## Finding the pressure that gives SiGe2SnO8 (Imm2) a chosen density

Using r2SCAN in VASP, we will search for the pressure at which the density of SiGe2SnO8 (Imm2) comes to 6.12 g/cm³, allowing a deviation of 0.01 g/cm³. In this tutorial, the only settings we can run are 0, 4, 8 and 12 GPa.

At 0 GPa, the first run comes out at 6.03 g/cm³.

So far the value is too low. Since pressure raises the density, the next setting should lie on the side this points to, so we try 8 GPa. It gives 6.21 g/cm³.

Using a straight line through the two latest results, the estimate is about 4.0 GPa. The closest setting we can use is 4 GPa, and it yields 6.13 g/cm³.

We are now within the tolerance, which ends the search after three runs.

Here is a summary of all the runs, arranged in the order in which they were performed.

```json
[
  {"pressure (GPa)": 0, "density (g/cm³)": 6.03},
  {"pressure (GPa)": 8, "density (g/cm³)": 6.21},
  {"pressure (GPa)": 4, "density (g/cm³)": 6.13}
]
```